# Tuning the maximum zone-centre vibration frequency of La3NbO7 (Cmcm) by share of La replaced by Y

The aim is to find the share of La replaced by Y at which the maximum zone-centre vibration frequency of La3NbO7 (Cmcm) reaches 794 cm⁻¹, within 3 cm⁻¹. This is determined from SevenNet-0 calculations in SevenNet. The available settings are limited to 33.3, 66.7, 83.3 and 100 %.

A first run at 33.3 % yields 779 cm⁻¹. Starting from an extreme setting gave a value that is too low. That leaves settings on one side only, and the next run, with 66.7 %, gives 796 cm⁻¹. This is within the tolerance, and the search ends here.